Candidates: 9 crystals of space group P3m1. Target: a Debye temperature of 355.62 K, within 20.00 K. Method PBE, code SIESTA, one candidate per run.

The mean atomic mass of each candidate is already known and is listed below.

```
candidate	mean atomic mass (u)
AlGa2SbP2	58.4
WMoCO	77.0
ScInN2	46.9
La2MgAu2Sn	135.8
YScAlN3	33.8
Si3Sn	50.7
NiCu2AuSn4	107.2
Zn3HgSeS3	71.5
Al2PN	24.7
```

For crystals of space group P3m1, previous results link a higher mean atomic mass to a lower Debye temperature in most cases, which informs the next choice. The search starts with Zn3HgSeS3, which gives 234.85 K. To bring the value up, ScInN2 is taken next, with a lower mean atomic mass of 46.9 u. It gives 407.81 K. From the last two points, a linear estimate points to a mean atomic mass of roughly 54.3 u. Si3Sn, with 50.7 u, is the nearest candidate left. Its result is 405.81 K. Since the value is above the target, a candidate with a higher mean atomic mass follows: AlGa2SbP2, at 58.4 u. Result: 343.44 K. AlGa2SbP2 gives 343.44 K, which meets the target of 355.62 K. The search took four runs.